Which of 17 crystals of space group Cm has an effective electron mass of 0.325 mₑ, to within 0.020 mₑ? I answer it with PBE in CP2K, one candidate after another. The geometries are those relaxed with PBEsol, a separate step with another method.

From earlier calculations, the candidates have the following values of band gap.

```
candidate   band gap (eV)
La2TaSbO8           3.025
CaGaTlN2            0.575
AlGaIn2Se6          0.982
Zn3SnO4             0.769
In6AsP5             0.503
LuAl2InO6           3.062
GaIn2P3             0.799
TaNb5N10            0.820
Y2AlGaO6            3.916
Al2Ga2GeO8          2.963
Cd3Te2Se            0.629
Si5SnC6             0.908
YAl3Ga2N6           2.500
AlGa5N6             2.243
B2PN                0.890
Al2InSb3            0.688
Mg3CdO4             1.983
```

Among crystals of space group Cm, a larger band gap mostly goes with a larger effective electron mass, according to earlier results. That guides which candidate I try.

1. First comes La2TaSbO8. Its effective electron mass is 1.405 mₑ.
2. Since the result lies above the target, I pick In6AsP5, whose band gap is smaller at 0.503 eV. It gives 0.040 mₑ.
3. A linear estimate places the target at a band gap near 1.030 eV. Among the remaining crystals, AlGaIn2Se6 with 0.982 eV is closest. It gives 0.252 mₑ.
4. The value is too low. Next is Mg3CdO4, with a larger band gap of 1.983 eV, and it gives 0.290 mₑ.
5. Going by a straight line through the last two results, the target lies near a band gap of 2.905 eV. The closest remaining candidate is Al2Ga2GeO8, at 2.963 eV, which gives 0.329 mₑ.

This meets the target 0.325 mₑ within the tolerance, and the search ends with this crystal.